To find the pressure at which the density of Co3Pt (Cu3Au type) is 13.7 g/cm³, within 0.1 g/cm³, I ran a series of calculations with SevenNet-l3i5 in SevenNet 0.13.0. I should add that I can only run the calculations at 0, 5, 10, 15 and 20 GPa and at nothing in between.

The first run, at 0 GPa, gave 12.7 g/cm³. Since the value was too low and pressure raises the density, the sensible next step was 5 GPa. It gave 13.0 g/cm³. Drawing a straight line through the last two results puts the target at roughly 16.7 GPa. The closest setting I could use was 15 GPa, and there the result was 13.5 g/cm³. On a straight line through the previous two points the target falls at about 19.0 GPa. Taking the nearest setting, 20 GPa, gave 13.8 g/cm³. Since this lies within the tolerance, the search was complete after four runs.